The task: find, among 10 crystals that contain titanium, a crystal whose formation energy comes within 0.04 eV/atom of -1.46 eV/atom. VASP computes one candidate after the other with PBEsol.

From earlier calculations, the mean nearest-neighbour distance of each candidate is known. The values are as follows.

```json
[
  {"candidate": "TiNi", "structure": "P2_1/m", "mean nearest-neighbour distance (Å)": 2.51},
  {"candidate": "Ti2MoN3", "structure": "Immm", "mean nearest-neighbour distance (Å)": 2.09},
  {"candidate": "Ti3CoPt2Si2Ge", "structure": "Amm2", "mean nearest-neighbour distance (Å)": 2.41},
  {"candidate": "Ti2GeSnO6", "structure": "Fm-3m", "mean nearest-neighbour distance (Å)": 2.10},
  {"candidate": "La2TiMnS6", "structure": "Fm-3m", "mean nearest-neighbour distance (Å)": 2.46},
  {"candidate": "Ti2AlB6", "structure": "R-3m", "mean nearest-neighbour distance (Å)": 1.94},
  {"candidate": "TiTaAlC", "structure": "P-6m2", "mean nearest-neighbour distance (Å)": 2.30},
  {"candidate": "TiNbMoN3", "structure": "P3m1", "mean nearest-neighbour distance (Å)": 2.13},
  {"candidate": "ZrTiNi8As4", "structure": "Cmmm", "mean nearest-neighbour distance (Å)": 2.38},
  {"candidate": "TiTaSi2", "structure": "P4/mmm", "mean nearest-neighbour distance (Å)": 2.53}
]
```

Earlier results for crystals that contain titanium show that those with a larger mean nearest-neighbour distance mostly have a higher formation energy as well. This trend guides the choice of candidates. The search starts with TiTaAlC. Its formation energy is -0.71 eV/atom. Too high. We turn to Ti2MoN3, whose mean nearest-neighbour distance is smaller at 2.09 Å, and obtain -1.44 eV/atom. That matches the target of -1.46 eV/atom, and the search ends after two runs.